Goal: find the share of C replaced by P that brings the lattice parameter a of TiSiC2 (R3m) to 3.2246 Å, give or take 0.0040 Å. Method: r2SCAN, code: VASP. Runs are possible only at 0, 3.85, 7.14 and 12.5 %.

Our first setting is 0 %. It gives 3.1835 Å. With the first run at an end of the range and its value too low, there is just one side left to search. Next in line is 7.14 %, giving 3.2225 Å. This is within the tolerance, and the search is complete after two runs.